The aim is to establish, by PBE calculations in SIESTA, the pressure at which the minimum direct gap of SnSiO4 (Cmmm) equals 1.708 eV to within 0.020 eV. Calculations can only be run at the following settings: 0, 2, 4 and 8 GPa.

The first run, at 0 GPa, gives 1.300 eV.

Because the first setting was at the edge of the range and its value was too low, the remaining settings all lie in one direction. 4 GPa follows and returns 1.515 eV.

Drawing a straight line through the two most recent results puts the target near 7.6 GPa. At 8 GPa, the closest available setting, the result is 1.717 eV.

This meets the target of 1.708 eV within tolerance. The search is complete after three runs.